# Selection of a crystal from crystals that contain mercury for a set entropy at 298 K

A search was made among 14 crystals that contain mercury for an entropy at 298 K of 19.15 J/(K·mol of atoms), within 0.90 J/(K·mol of atoms), with each candidate calculated in turn using PET-OMAD-S in UPET. For all candidates, the mean atomic mass was available beforehand. The values are listed below.

<table>
<tr><th>candidate</th><th>structure</th><th>mean atomic mass (u)</th></tr>
<tr><td>HgAl2Se4</td><td>I-4</td><td>81.5</td></tr>
<tr><td>HgAs2O6</td><td>P-31m</td><td>49.6</td></tr>
<tr><td>Cd3HgS4</td><td>Cm</td><td>83.3</td></tr>
<tr><td>Ga2HgSe4</td><td>I-4</td><td>93.7</td></tr>
<tr><td>NiCu2Hg</td><td>P4/mmm</td><td>96.6</td></tr>
<tr><td>Cs2HgO2</td><td>I4/mmm</td><td>99.7</td></tr>
<tr><td>SrHg</td><td>CsCl type</td><td>144.1</td></tr>
<tr><td>Y2ZnHg</td><td>Heusler</td><td>110.9</td></tr>
<tr><td>ZnHgS2</td><td>P3m1</td><td>82.5</td></tr>
<tr><td>Ga2HgS4</td><td>I-4</td><td>66.9</td></tr>
<tr><td>Ag2HgI4</td><td>P-42m</td><td>132.0</td></tr>
<tr><td>HgCdTe2</td><td>P3m1</td><td>142.1</td></tr>
<tr><td>Zn3HgSe4</td><td>P-43m</td><td>89.1</td></tr>
<tr><td>LuHg</td><td>CsCl type</td><td>187.8</td></tr>
</table>

In earlier results for crystals that contain mercury, crystals whose mean atomic mass was higher mostly also had a higher entropy at 298 K. Candidates were chosen with this in mind. The search began with Zn3HgSe4, which gave an entropy at 298 K of 39.51 J/(K·mol of atoms). The value lay above the target, so the search moved to a lower mean atomic mass. For HgAs2O6, with 49.6 u, the calculation gave 19.07 J/(K·mol of atoms). This result identified the crystal that had been sought, after two runs.